**Finding the strain along [1-100] under uniaxial stress that gives Co (hcp) a prescribed density**

At what strain along [1-100] under uniaxial stress does the density of Co (hcp) come to 9.068 g/cm³? A result within 0.009 g/cm³ is accepted, and each run is made with PET-OMat-S in UPET 0.3.1. The settings at which a calculation may be performed are restricted to -2, -1, 0, +1 and +2 %.

The search is begun at +1 %, where 9.022 g/cm³ is found.

It is known that stretching a crystal usually lowers its density. With the current value too low, the setting is therefore moved to 0 %, and 9.068 g/cm³ is obtained.

The target of 9.068 g/cm³ is thus met within the tolerance, and the search is complete after two runs.